Finding the strain along [110] under uniaxial stress that gives Mg6SbPN2 (P4/mmm) the wanted density

Which strain along [110] under uniaxial stress gives Mg6SbPN2 (P4/mmm) a density of 3.595 g/cm³, within 0.004 g/cm³? Calculations with PBEsol in VASP settle this. We pick the answer from -3.6, -2.4, -1.2 and 0 %, because those are the only settings we can run.

Our first run uses 0 % and returns 3.540 g/cm³. The current value is too low. Physics tells us that stretching a crystal usually lowers its density. On that basis we pick -1.2 % next and get 3.568 g/cm³.

A straight line through the last two runs reaches the target at about -2.4 %. The nearest available setting is -2.4 %, which gives 3.595 g/cm³. That is close enough to the target of 3.595 g/cm³, and the search ends.

The table below lists every run described above, in the order we made them.

| strain (%) | density (g/cm³) |
|---|---|
| 0 | 3.540 |
| -1.2 | 3.568 |
| -2.4 | 3.595 |